The aim is to establish the pressure for which the mean nearest-neighbour distance of VMnAsP (P3m1) lies within 0.0010 Å of 2.3415 Å. To this end, runs at several settings were made with PBEsol in GPAW 26.7.0. It should be understood that results can be obtained solely at 0, 1.5, 3, 4.5 and 6 GPa.

The initial run is made at 4.5 GPa. It gives 2.3277 Å. At this stage the result is too low. It is known that pressure usually brings the atoms closer together, and the search therefore moves to 3 GPa, where the value is 2.3346 Å. A straight line through the last two runs reaches the target at about 1.5 GPa. The nearest available setting is 1.5 GPa, which gives 2.3420 Å. The result is thus close enough to the target, and the search is complete after three runs.